For BeTe (zinc blende), we searched for the biaxial strain in the (110) plane yielding a band gap of 2.48 eV within 0.01 eV, with each run calculated at the HSEsol level in VASP 6.6.1. The crystal structures used in these calculations had previously been relaxed at the PBEsol level. Runs can be carried out only at 0, +1.2, +2.4 and +3.6 %, with no intermediate settings.

A first calculation at 0 % gives a value of 2.54 eV.

With the first run placed at one end of the range of settings and its result too high, all remaining candidates lie on a single side. Among them, +1.2 % comes next, and it gives 2.48 eV.

Since this is within the tolerance, the search is complete after two runs.